Among 10 point defects in crystals that contain nitrogen, we look for one with a defect formation energy of 8.2 eV, to within 0.2 eV. Candidates are calculated one after another with PBE in CP2K 2026.2.

Before the search, the maximum shift of a host atom of each candidate is known from previous calculations, as listed below.

```
candidate   crystal structure                                               defect  max. shift of a host atom (Å)
Al6PN5                   P3m1           Al vacancy (site 1 of 6), cell of 35 atoms                          0.548
Ge3N4                   Fd-3m           Ge vacancy (4-fold site), cell of 27 atoms                          0.303
Si2GeN4                P2_1/m    Ge-on-Si antisite (site 2 of 2), cell of 28 atoms                          0.089
HfN                 rock salt                     N interstitial, cell of 33 atoms                          0.331
NbW2CN2                  P3m1    W vacancy (next to 3 C and 3 N), cell of 23 atoms                          0.095
Si2Ge3SnN8               Imm2                  Sn-on-Si antisite, cell of 28 atoms                          0.228
Sc2AlN3                 P-3m1                  Al-on-Sc antisite, cell of 24 atoms                          0.083
Ge2SiN4                  Imma                         Si vacancy, cell of 27 atoms                          0.679
SiGe5N8                    Pm           Ge vacancy (site 1 of 5), cell of 27 atoms                          0.300
Sc3Al4GaN8               R-3m  N vacancy (next to 3 Al and 3 Sc), cell of 31 atoms                          0.074
```

Guide for the search: in earlier results for point defects in crystals that contain nitrogen, a larger maximum shift of a host atom mostly came with a higher defect formation energy.

The first candidate is the N interstitial in HfN, with a defect formation energy of 2.6 eV.

The result is too low. With a larger maximum shift of a host atom of 0.679 Å, the Si vacancy in Ge2SiN4 is next and gives 8.4 eV.

This crystal is the one sought, and the search ends.